There are 10 crystals of space group Cc to choose from. We want one with a minimum direct gap of 2.160 eV, give or take 0.100 eV. We calculate one candidate at a time with HSE06@PBE in GPAW. The structures used here come from an earlier relaxation with r2SCAN. We already know the mean atomic mass for all candidates. The table shows these values.

```
candidate  mean atomic mass (u)
AgHgPS3                    72.6
GeO2                       34.9
Si2Ge3Sn                   65.5
ZnSnAsP                    72.5
MgZn3O4                    35.6
SiGeSnS6                   45.8
Ge2SiN4                    32.8
AlIn2P3                    58.3
YNbCd2O6                   50.3
AlB2N3                     15.1
```

The choice was guided by earlier results for crystals of space group Cc. In that group, those with a higher mean atomic mass mostly have a smaller minimum direct gap.

1. The search begins with AlB2N3. Its minimum direct gap is 4.819 eV.
2. The value is too high, so the next crystal needs a higher mean atomic mass. We try SiGeSnS6 (45.8 u) and get 2.959 eV.
3. We draw a straight line through the last two results. It meets the target at a mean atomic mass of about 59.0 u. The nearest remaining crystal is AlIn2P3 (58.3 u). Its result is 2.172 eV.

This is within the tolerance. So this crystal is the one, found after three runs.